Tuning the band gap of MgSn3O4 (P2_1/m) by share of Sn replaced by Ge

We determine the share of Sn replaced by Ge at which the band gap of MgSn3O4 (P2_1/m) reaches 1.14 eV, within 0.03 eV, using PBE calculations in GPAW. Prior to these calculations, the structures were relaxed with PBEsol. Calculations are available only at 0, 16.7, 50, 83.3 and 100 %.

Starting at 100 %, we obtain 1.21 eV. Because the first run, at the end of the range, produced a value above the target, the search continued on the only side left. The run at 50 % gave 0.86 eV. A straight line through the last two runs reaches the target at about 90 %. The nearest available setting, 83.3 %, gives 1.08 eV. The search ends unsuccessfully: 83.3 % and 100 % are neighbours whose results enclose 1.14 eV, yet both miss the tolerance. Interpolating linearly gives about 91 %. Of the two, 83.3 % is closer, at 1.08 eV.

For reference, the table gives all runs in the sequence in which they were performed.

```
share replaced (%)  band gap (eV)
100                          1.21
50                           0.86
83.3                         1.08
```